### Search for a prescribed elastic constant C12 among crystals that contain barium

Which of 12 crystals that contain barium has an elastic constant C12 of 102.8 GPa, within 3.0 GPa? We calculate the elastic constant C12 one candidate at a time with PBE in the unnamed code.

From earlier calculations, the candidates have the following formation energies:

```json
[
  {"candidate": "BaTiO3", "structure": "cubic perovskite", "formation energy (eV/atom)": -3.0915},
  {"candidate": "BaSrPb2O6", "structure": "P4/mmm", "formation energy (eV/atom)": -1.6074},
  {"candidate": "Ba3ZrRu2O9", "structure": "P-3m1", "formation energy (eV/atom)": -2.2853},
  {"candidate": "BaSc4Si3", "structure": "P4/mmm", "formation energy (eV/atom)": -0.5121},
  {"candidate": "BaNbO3", "structure": "cubic perovskite", "formation energy (eV/atom)": -2.8418},
  {"candidate": "KBa4Bi3O", "structure": "I4/mcm", "formation energy (eV/atom)": -1.2665},
  {"candidate": "BaSrNb2O6", "structure": "P4/mmm", "formation energy (eV/atom)": -2.8363},
  {"candidate": "BaRuO3", "structure": "cubic perovskite", "formation energy (eV/atom)": -1.7413},
  {"candidate": "BaSi2", "structure": "P4_332", "formation energy (eV/atom)": -0.3739},
  {"candidate": "Ba3ZrHf2O9", "structure": "P-3m1", "formation energy (eV/atom)": -3.3114},
  {"candidate": "BaSr2MgGe2O8", "structure": "P-3m1", "formation energy (eV/atom)": -2.4460},
  {"candidate": "BaSr2Ti3O9", "structure": "P-3m1", "formation energy (eV/atom)": -3.1199}
]
```

Guided by earlier results, in which crystals that contain barium with a higher formation energy mostly show a lower elastic constant C12, the search proceeds accordingly.

1. For BaSrPb2O6, the first candidate, the elastic constant C12 is 49.3 GPa.
2. The result falls short of the target. Next is BaTiO3, with a lower formation energy of -3.0915 eV/atom, which yields 103.4 GPa.

This crystal is the one sought, and the search ends.